Problem: which of 11 crystals that contain arsenic has a shear modulus of 11.5 GPa, within 1.0 GPa? We calculate the shear modulus one candidate at a time, with PET-OMat-S+D3(BJ) in UPET. Before starting, we collect the formation energy of each candidate. These results come from earlier calculations and appear in the table below.

| candidate | structure | formation energy (eV/atom) |
|---|---|---|
| As2Se3S11 | P-1 | 0.15 |
| AsPTeSe2 | Cm | -0.02 |
| AlGa5As2P4 | Cm | -0.39 |
| Al4GaAs4P | R3m | -0.41 |
| In4SbAs2P | P-42m | -0.11 |
| SbAsSe3 | Pnma | -0.18 |
| Al3As2P | P3m1 | -0.46 |
| Al2Ga5InAs8 | Cm | -0.29 |
| Mg2AsBr | R3m | -0.76 |
| Ca6SbAsN2 | Fm-3m | -1.21 |
| Al4Sb2AsP | P-42m | -0.23 |

Among crystals that contain arsenic, a higher formation energy mostly goes with a lower shear modulus. This is known from earlier results. It helps us choose the next candidate.

We start with Al4Sb2AsP. The calculation gives 34.2 GPa. Too high. Next comes AsPTeSe2, with a higher formation energy of -0.02 eV/atom. It yields 21.8 GPa. From the last two points, a straight line predicts a formation energy of roughly 0.15 eV/atom. The nearest remaining crystal is As2Se3S11, with 0.15 eV/atom. It yields 12.1 GPa. This is within the tolerance. So this crystal is the one we were looking for.